For Cr2FeS4 (spinel), the question was which pressure would bring the maximum atomic spin moment to 3.012 μB, within 0.020 μB. Runs with PBEsol in VASP were made to settle it. We took the crystal structures as previously relaxed with PBE. The available settings were 0, 2.5, 5 and 10 GPa, and no calculations were made between or beyond them.

Starting at 5 GPa, we found 2.825 μB.

Too low, but one run alone did not reveal which way to move. A run at 10 GPa followed and gave 2.605 μB.

Drawing a straight line through the last two results, we estimated the target at about 0.8 GPa. We ran at 0 GPa, the nearest available setting, and obtained 3.015 μB.

The result was close enough to 3.012 μB, within the tolerance, and the search stopped here.